**Finding the share of Ni replaced by Al that gives BaNiO2 (Cmcm) the wanted lattice parameter c**

The question is simple to state: what share of Ni replaced by Al gives BaNiO2 (Cmcm) a lattice parameter c of 4.785 Å, to within 0.004 Å? Calculations with PET-OMat-S in UPET 0.3.1 provide the answer. For this question, I am limited to 0, 6.25, 12.5 and 25 %.

At 25 % the calculation gives 4.700 Å. At the extreme setting I started from, the result was too low. With just one direction left open, 12.5 % is next, and it gives 4.750 Å. The linear estimate from the last two runs puts the target at about 3.7 %. The nearest setting I can use is 6.25 %, and there I get 4.775 Å. I am moving the right way but have not arrived yet. The next run, at 0 %, gives 4.785 Å. That meets the tolerance, and the search is complete.